**Search over biaxial strain in the (010) plane for the minimum direct gap of ZnBeTeSe (Pmm2)**

The question is which biaxial strain in the (010) plane brings the minimum direct gap of ZnBeTeSe (Pmm2) to 2.78 eV, within 0.02 eV. It is answered with evGW@r2SCAN in VASP. Before these calculations, all structures had been relaxed with r2SCAN. Values are available at -3, -2, -1 and 0 %. Other settings have no entries.

We start at 0 %. This gives 2.88 eV. At the end setting of the first run, the value was too high. So the search can only move one way. -1 % comes next, with a result of 2.77 eV. This is close enough to 2.78 eV. The search is complete.